# Finding the strain along [001] under uniaxial stress that gives WSi2 (I4/mmm) the wanted c-axis phonon-limited resistivity at 300 K

We want the strain along [001] under uniaxial stress that brings the c-axis phonon-limited resistivity at 300 K of WSi2 (I4/mmm) to 7.56 μΩ cm, allowing 0.10 μΩ cm either way. Calculations with PBEsol in the unnamed code settle this. Calculations are only available at the following settings: -1.5, 0, +1.5 and +3 %.

The starting point is +3 %, with a result of 10.46 μΩ cm.

A first run at the outermost setting gave a value that was too high. The only way to go from there is toward the other end, so we tried +1.5 % next and got 9.56 μΩ cm.

The linear estimate from the last two runs is about -1.8 %. The nearest setting we can use is -1.5 %, and it gives 7.54 μΩ cm.

That falls within the tolerance, which finishes the search after three runs.